**Searching crystals that contain tin for a given band gap**

Here the question is which of 10 crystals that contain tin has a band gap of 1.151 eV, within 0.070 eV. To answer it, I calculate the band gap with PBEsol+D3(BJ) in PySCF, one crystal at a time. The crystal structures used here had already been relaxed with HSE06.

The table below gives the mean atomic mass of each candidate, which is known in advance.

| candidate | structure | mean atomic mass (u) |
|---|---|---|
| SnO2 | P6_322 | 50.2 |
| SnS2 | Fd-3m | 60.9 |
| Sn4Se5S3 | Cm | 80.5 |
| Sn2SeS3 | R-3m | 68.8 |
| SnSe2 | Fd-3m | 92.2 |
| CdSnO3 | R3c | 55.8 |
| ZnSnO3 | R3c | 46.4 |
| SnSiO4 | P6_3 | 35.1 |
| Sn4Se7S | R3m | 88.3 |
| ZnCdSn2O6 | R3 | 51.1 |

Within crystals that contain tin, the earlier data show that a higher mean atomic mass usually means a smaller band gap. This guides which crystal I look at next.

I start with SnO2, whose band gap comes out as 2.109 eV.

The result lies above the target. Next I take Sn2SeS3, with a higher mean atomic mass of 68.8 u, and obtain 0.784 eV.

A linear estimate based on the last two results points to a mean atomic mass of about 63.6 u. With 60.9 u, SnS2 is the closest candidate left. It gives 1.195 eV.

That matches the target of 1.151 eV, and I stop after three runs.